Target: a density of 6.967 g/cm³ for InBi2 (P6/mmm), within 0.100 g/cm³. The setting varied is share of Bi replaced by Sb, and the density is calculated with PET-OMat-S using UPET 0.3.1. Only the following settings can be checked: 0, 25, 50, 75 and 100 %.

The first run, at 25 %, gives 8.604 g/cm³.

A second point is needed to find the direction, as the value is too high. At 50 % it is 8.071 g/cm³.

Since the last step moved toward the target without reaching it, the next run is at 100 %. Result: 6.924 g/cm³.

This lies within tolerance of the target of 6.967 g/cm³, and the search ends after three runs.

An exact value of 6.967 g/cm³ would correspond to roughly 98.1 %, interpolated between runs.